Our goal is a crystal with a maximum zone-centre phonon frequency without LO shift of 912.5 cm⁻¹, within 20.0 cm⁻¹, chosen from 9 crystals of space group Imm2. The calculations use PET-MAD-S 1.6 in UPET 0.3.1, and we run them for one candidate at a time.

The following table gives the mean atomic mass of each candidate. These values are known before the search begins.

| candidate | mean atomic mass (u) |
|---|---|
| Al6InAs2N5 | 35.5 |
| B5Sb3N2 | 44.7 |
| Zn2CdHg2S5 | 80.5 |
| Zn3Te2Se | 88.4 |
| NaNO2 | 17.2 |
| Mg3CdHgSe5 | 78.1 |
| BaGe6N8 | 45.7 |
| HfTiNbN3 | 60.2 |
| Zr2HfTiN4 | 58.1 |

When we choose among the candidates, a pattern from earlier results helps. In crystals of space group Imm2, those with a higher mean atomic mass mostly have a lower maximum zone-centre phonon frequency without LO shift.

We begin the search with Zr2HfTiN4. The result is 659.0 cm⁻¹.

Since the value is too low, a crystal with a lower mean atomic mass is chosen next. This is BaGe6N8, with 45.7 u, and it gives 900.6 cm⁻¹.

That is within the tolerance, which means we have found the crystal we wanted.